### A target ionisation energy among films that contain oxygen

The task is to find, among 10 films that contain oxygen, a crystal whose ionisation energy is 6.88 eV to within 0.10 eV. I run r2SCAN+rVV10 calculations in the unnamed plane-wave code for one candidate after another.

The table shows the band gap of the candidates, taken from earlier calculations.

| candidate | crystal structure | film | band gap (eV) |
|---|---|---|---|
| AlWO4(110) | C2/m | 9.7 Å | 1.3 |
| NaCoO2(11-20) | R-3m | 7.2 Å | 0.4 |
| CdSO4(100) | Pmn2_1 | 13.0 Å | 3.6 |
| BaMoO4(001) | I4_1/a | 6.3 Å | 4.4 |
| LuVO4(110) | I4_1/amd | 5.0 Å | 3.4 |
| Ba3Lu2O6(101) | I4/mmm | 12.6 Å | 3.0 |
| TaVO5(010) | P2_1/m | 7.5 Å | 2.0 |
| Ca2SnO4(100) | Pbam | 8.6 Å | 2.0 |
| InCuO2(11-20) | P6_3/mmc | 8.4 Å | 0.5 |
| ScInO3(0001) | R-3 | 9.5 Å | 3.5 |

I choose the next candidate using a trend from earlier results: in films that contain oxygen, a larger band gap mostly comes with a higher ionisation energy.

I begin the search with AlWO4(110) and obtain an ionisation energy of 5.59 eV. The value falls short of the target, so I move to TaVO5(010), whose band gap of 2.0 eV is larger. The calculation gives 6.94 eV. This crystal meets the requirement, so no further candidates need to be checked.